The task: among 9 crystals that contain rubidium, find one with a band gap of 1.161 eV, within 0.100 eV. Each candidate is calculated in turn with r2SCAN in GPAW 26.7.0. Before these calculations, the crystal structures had been relaxed with another method, PBEsol. We already have the mean atomic mass for all candidates:

```
candidate,mean atomic mass (u)
Rb2MoO4 (spinel),47.27
Rb2Pd3Se4 (Fddd),89.56
Rb2Ca2BrCl5 (Cmmm),50.82
RbZnF3 (cubic perovskite),41.57
Rb4SnS4 (P-43m),65.42
RbMgF3 (cubic perovskite),33.35
Rb2TeI3Cl3 (R3m),87.29
RbLaO2 (R-3m),64.09
RbNaS (P4/nmm),46.84
```

Among crystals that contain rubidium, a higher mean atomic mass mostly goes with a smaller band gap. Earlier results show this. We use it to pick the next candidate. We start with Rb4SnS4. The result is 2.563 eV. The value is above the target. Next is Rb2TeI3Cl3, with a higher mean atomic mass of 87.29 u. It gives 2.032 eV. Above target, so the search turns to a higher mean atomic mass. Rb2Pd3Se4 has 89.56 u and gives 1.119 eV. That is close enough to 1.161 eV. The search ends after three runs.